I want to find the biaxial strain in the (0001) plane at which LiNbO3 (R3c) has an in-plane stress of -2.542 GPa, to within 0.300 GPa. The runs use PBE in VASP. Runs are possible only at the following settings: -1.5, -0.75, +0.75 and +1.5 %.

At +0.75 % the result is 1.520 GPa. So far the result is too high. It is known that more stretching needs more tensile stress. That points to -0.75 % as the next setting, and it gives -1.623 GPa. From the last two runs, a linear estimate gives -1.19 %. The closest setting available is -1.5 %, and it gives -3.354 GPa. No setting reaches the target of -2.542 GPa within the tolerance. The neighbouring settings -1.5 % and -0.75 % give results on either side of it, but neither is close enough. The closest is -1.5 %, with -3.354 GPa. A straight line between the two results reaches the target at about -1.15 %.